Adjustment of strain along [1-100] under uniaxial stress to set the volume per atom of TaSe2 (R-3m)

Problem: find the strain along [1-100] under uniaxial stress at which the volume per atom of TaSe2 (R-3m) reaches 22.54 Å³ within 0.02 Å³. The volume per atom is calculated with r2SCAN+D3(BJ) in VASP 6.6.1. The set of permitted settings is restricted to 0, +0.8, +1.6 and +2.4 %.

At 0 % the calculation yields 22.41 Å³.

The setting +1.6 % is chosen next, since the value so far is too low and stretching a crystal usually gives it more volume. The calculation at +1.6 % gives 22.65 Å³.

Assuming a straight line through the last two results, the target lies near +0.87 %. The run is made at the closest available setting, +0.8 %, and gives 22.54 Å³.

The deviation from 22.54 Å³ is within the tolerance. The search is complete after three runs.